# Matching a chosen Debye temperature within a set of crystals of two elements

We want to find, among 10 crystals of two elements, one with a Debye temperature of 173.1 K give or take 9.0 K. Each candidate is calculated in turn using CP2K with PBE+D3(BJ). For every candidate the mean atomic mass is known in advance, as shown here.

```json
[
  {"candidate": "LiCl", "structure": "rock salt", "mean atomic mass (u)": 21.20},
  {"candidate": "SnSe2", "structure": "Fd-3m", "mean atomic mass (u)": 92.22},
  {"candidate": "In2Te5", "structure": "I4/m", "mean atomic mass (u)": 123.95},
  {"candidate": "InAs", "structure": "rock salt", "mean atomic mass (u)": 94.87},
  {"candidate": "BaCl2", "structure": "Pnma", "mean atomic mass (u)": 69.41},
  {"candidate": "AlAs", "structure": "Pa-3", "mean atomic mass (u)": 50.95},
  {"candidate": "CdSe", "structure": "rock salt", "mean atomic mass (u)": 95.69},
  {"candidate": "Ba3Ge2", "structure": "P4_32_12", "mean atomic mass (u)": 111.45},
  {"candidate": "SrGa3", "structure": "Cu3Au type", "mean atomic mass (u)": 74.20},
  {"candidate": "AlAs", "structure": "NiAs type", "mean atomic mass (u)": 50.95}
]
```

Among crystals of two elements, a higher mean atomic mass has mostly gone with a lower Debye temperature in earlier results, and the search uses this to choose candidates.

1. We start with BaCl2, which gives 193.9 K.
2. Above target. Going to a higher mean atomic mass, we calculate SrGa3 (74.20 u) and get 272.2 K.
3. This did not go as the rule of thumb suggested: SrGa3 took us further from the target, so there is more to it than the mean atomic mass. We need to come down, so we try Ba3Ge2, whose mean atomic mass of 111.45 u is higher. The calculation gives 176.9 K.

This crystal meets the target within the tolerance. The search took three runs in total.